**Selecting from crystals of space group R-3 that contain oxygen by density**

Using MACE with MACE-MPA-0, we calculate the density of one candidate at a time until one of the 12 crystals of space group R-3 that contain oxygen comes within 0.200 g/cm³ of 4.122 g/cm³.

For every candidate we already know the mean atomic mass, as the following table shows.

| candidate | mean atomic mass (u) |
|---|---|
| La4Zr2SiO12 | 50 |
| MnGeO3 | 35 |
| CdGeO3 | 47 |
| La2PtGeO6 | 64 |
| Na2MgC2O6 | 17 |
| Cd2SiGeO6 | 42 |
| GaCuC2O6 | 25 |
| MgSnB2O6 | 26 |
| La2TeO6 | 56 |
| BaSnO3 | 61 |
| ZnCdC2O6 | 30 |
| K2SnH6O6 | 20 |

For crystals of space group R-3 that contain oxygen, earlier results give a useful rule: the mean atomic mass and the density mostly rise together, so a higher mean atomic mass points to a higher density. We let this guide the search.

The first candidate is La2PtGeO6, and its density comes out as 8.036 g/cm³. To bring the result down, we pick a crystal with a lower mean atomic mass, namely GaCuC2O6 at 25 u. The calculation gives 4.173 g/cm³. That is within the tolerance, so this crystal is the one we wanted.